# MoSiGe (I4mm): mean nearest-neighbour distance controlled by strain along [001] under uniaxial stress

Target: a mean nearest-neighbour distance of 2.6125 Å ± 0.0020 Å for MoSiGe (I4mm). Setting varied: strain along [001] under uniaxial stress. Method: PBEsol, run in GPAW. Runs are possible only at the following settings: -1.5, -0.75, 0, +0.75 and +1.5 %.

The first run, at 0 %, gives 2.6190 Å. The result so far is too high. As stretching a crystal usually moves its atoms apart, the search moves to −1.5 %, which yields 2.5976 Å. Drawing a straight line through the last two results puts the target near −0.46 %. The run at −0.75 %, the nearest setting, gives 2.6088 Å. Neither −0.75 % nor 0 %, which are neighbours, gives a result within the tolerance of the target, although 2.6125 Å lies between their results. The best is −0.75 % at 2.6088 Å. Interpolating linearly gives about −0.48 % for the target.